Finding the biaxial strain in the (0001) plane that gives Li8HfO6 (R-3) the density we want

At which biaxial strain in the (0001) plane does Li8HfO6 (R-3) reach a density of 3.95 g/cm³, within 0.01 g/cm³? We answer that by running PBE calculations in VASP. We can only run it at -1, 0, +1 and +2 %, so those are the settings to pick from.

First try: 0 %, which gives 4.06 g/cm³.

We know that stretching a crystal usually lowers its density. With the current value too high, the sensible next step is +2 %, and that gives 3.95 g/cm³.

This is close enough to 3.95 g/cm³, within the tolerance, so the search is done after two runs.